We want the biaxial strain in the (001) plane at which Hf2NiRu (P4/mmm) has a Fermi velocity of 3.676 ×10⁵ m/s, with a tolerance of 0.020 ×10⁵ m/s. Each run is a PBE calculation in SIESTA 5.4.2. The available settings are -1, 0, +1 and +2 %. Values between them cannot be run.

At 0 %, the first run gives 3.990 ×10⁵ m/s. The value is above the target. With only one run we cannot tell which way to move, so we try +2 %. The result is 3.672 ×10⁵ m/s. The value is close enough to the target of 3.676 ×10⁵ m/s, so no further run is needed.